The volume per atom of CdSe (rock salt) as a function of strain along [001] under uniaxial stress: work so far

For CdSe (rock salt), the task is to tune the strain along [001] under uniaxial stress until the volume per atom is 22.61 Å³, within 0.02 Å³. Each setting is calculated with OFR2 in VASP. We can run the calculation at -1.5, -0.75, 0, +0.75 and +1.5 %, but not at settings between these values.

Our first calculation was done at −1.5 %. It gives 22.28 Å³. Our current value was too low. Physics helps here: stretching a crystal usually gives it more volume. That fixes the side of the next setting, −0.75 %, and the run there gave 22.35 Å³. A linear estimate from the two most recent runs gives about +2.04 %. The nearest available setting is +1.5 %, which yields 22.60 Å³. That result falls inside the tolerance, and the search ends after three runs.

The table below lists all runs described above, in the order in which they were made.

```
strain (%)  volume per atom (Å³)
−1.5                       22.28
−0.75                      22.35
1.5                        22.60
```